## Finding a target density among crystals that contain niobium

Among 10 crystals that contain niobium, we look for one that reaches a density of 6.79 g/cm³, within 0.40 g/cm³, calculating each candidate with LDA in SIESTA.

For every candidate, we already know the mean atomic mass, listed here:

| candidate | structure | mean atomic mass (u) |
|---|---|---|
| NbBO4 | I4_1/amd | 28.0 |
| Rb2TaNbO6 | Fm-3m | 54.1 |
| Ta2NbW3 | Amm2 | 167.7 |
| Na2TaNbO6 | R-3 | 41.6 |
| Ti2Nb2MoC5 | R-3m | 43.8 |
| NbW | Fd-3m | 138.4 |
| NbSe2F | Amm2 | 67.5 |
| TaNbGe2 | R-3m | 104.8 |
| ZrNbN2 | C2/m | 53.0 |
| TaNbO4 | Cmmm | 56.3 |

Earlier results for crystals that contain niobium guide the search. In these crystals, the density is mostly higher when the mean atomic mass is higher.

For NbW, the first candidate, the calculated density is 14.23 g/cm³.

This is too high, so the next candidate has a lower mean atomic mass: Rb2TaNbO6, with 54.1 u. It gives 7.04 g/cm³.

This crystal is therefore the one the search looks for.